We want the share of As replaced by Sb at which the volume per atom of GaAs (zinc blende) reaches 25.3 Å³, within 0.3 Å³. PET-OMat-S calculations in UPET answer this. The runs exist for 0, 25, 50, 75 and 100 %, and for no other settings.

We start at 0 %. The result is 23.8 Å³. With the first run placed at the extreme end of the range and its result too low, the search could only move in one direction. 25 % was therefore tried next, giving 25.4 Å³. This lies within the tolerance of the target, so the search ends. We interpolate between the runs. Exactly 25.3 Å³ comes at about 23.4 %.